Using PBEsol in Quantum ESPRESSO, the change in volume per atom is calculated for one candidate after another, in order to find which of 9 point defects in crystals that contain oxygen reaches 1.020 % within 0.100 %.

The table below lists the distance to the site's neighbours of each candidate, as obtained in earlier calculations.

| candidate | crystal structure | defect | mean distance to neighbours (Å) |
|---|---|---|---|
| TaNbV2O10 | P4 | 5% N | 1.74 |
| ScInO3 | P6_3/mmc | Cd-doped, cell of 30 atoms | 2.30 |
| CdO | zinc blende | Al-doped, cell of 32 atoms | 1.80 |
| SiO2 | C2 | F-doped, cell of 36 atoms | 1.85 |
| Sc2SiGeO7 | Cm | 4.76% N | 1.73 |
| Y3ScO6 | R3 | Bi-doped, cell of 30 atoms | 2.37 |
| NbWO4 | Cmmm | 25% N | 1.99 |
| CdSeO3 | Pnma | 25% Sb | 1.94 |
| ZnCuO2 | P3m1 | P-doped, cell of 36 atoms | 2.20 |

Earlier results for point defects in crystals that contain oxygen show that those with a larger distance to the site's neighbours mostly have a larger change in volume per atom. This guides the choice of candidates.

Starting with TaNbV2O10 with 5% N, the calculated change in volume per atom is 0.410 %.

To raise the result, the search moves to a larger distance to the site's neighbours: F-doped SiO2, with 1.85 Å, gives -1.625 %.

The result for F-doped SiO2 moved away from the target, contrary to the rule of thumb. The distance to the site's neighbours is therefore not all that determines the result. The search continues. As the value falls short of the target, the next candidate should have a larger distance to the site's neighbours. This is P-doped ZnCuO2, at 2.20 Å, which gives 2.443 %.

Since the value is too high, a candidate with a smaller distance to the site's neighbours is chosen, namely NbWO4 with 25% N (1.99 Å). The calculation gives 1.036 %.

With 1.036 %, NbWO4 with 25% N meets the target of 1.020 %. In total, four runs were needed.